The aim is to find, among 13 crystals of space group Pmm2, one whose effective electron mass equals 0.797 mₑ within 0.030 mₑ. Candidates are calculated one at a time with PBE, using Quantum ESPRESSO 7.5. Earlier calculations provide the minimum direct gap of each candidate, listed as follows.

```
candidate     minimum direct gap (eV)
BaZr2SnO6                        3.10
CaMgAsI                          1.35
Ba2SrTi3O9                       2.41
MgZnSeS                          1.97
LaTaPb2O6                        2.15
ZnCdTe2                          0.73
Ba3HfTi2O9                       2.60
Mg2Cd2Te2SeS                     1.08
Mg3HgSe2S2                       1.31
YSc6InN8                         0.36
KScHf2O6                         3.33
TiGe2SnO6                        2.00
BaZr2PbO6                        3.54
```

Among crystals of space group Pmm2, a larger minimum direct gap mostly goes with a larger effective electron mass, according to earlier results. The search uses this trend.

We start with YSc6InN8, which gives 0.279 mₑ. Being below the target, the result calls for a larger minimum direct gap. The next candidate, Mg3HgSe2S2 at 1.31 eV, gives 0.195 mₑ. The result for Mg3HgSe2S2 moved away from the target, against the rule of thumb, so the minimum direct gap is not the only factor. The search continues. To raise the result, we select LaTaPb2O6, with a larger minimum direct gap of 2.15 eV. Its value is 0.414 mₑ. This is below the target, so a crystal with a larger minimum direct gap is next: Ba3HfTi2O9, with 2.60 eV. It gives 0.825 mₑ. This crystal is therefore the one sought, found after four runs.